This memo reports a search among 13 crystals of space group P3m1 for one with a minimum direct gap of 1.68 eV, to within 0.06 eV. Candidates are calculated one after another with PBE+D3(BJ) using VASP 6.6.1. For each candidate, the formation energy is already known from earlier calculations:

| candidate | formation energy (eV/atom) |
|---|---|
| In8Te2Se3S3 | −0.439 |
| SnPbP2 | 0.111 |
| Sn5Se9S | −0.380 |
| Li4I3Cl | −1.528 |
| ZrPI | −0.951 |
| Hf3PtSe5S3 | −1.224 |
| MgZnAsI | −0.522 |
| Ga4In4Se7S | −0.510 |
| Ga3In5Se6S2 | −0.518 |
| Al2SbAs | −0.200 |
| ZrPCl | −1.162 |
| PtSn2SeS5 | −0.461 |
| ZrHf2Se2S4 | −1.570 |

Guided by earlier results for crystals of space group P3m1, where a higher formation energy mostly came with a smaller minimum direct gap, the search picks candidates accordingly. The first candidate is MgZnAsI, and its minimum direct gap comes out as 0.55 eV. Since the result falls short, ZrPI is chosen for its lower formation energy of −0.951 eV/atom. Result: 1.66 eV. The crystal meets the requirement, so no further candidates are checked. Total: two runs.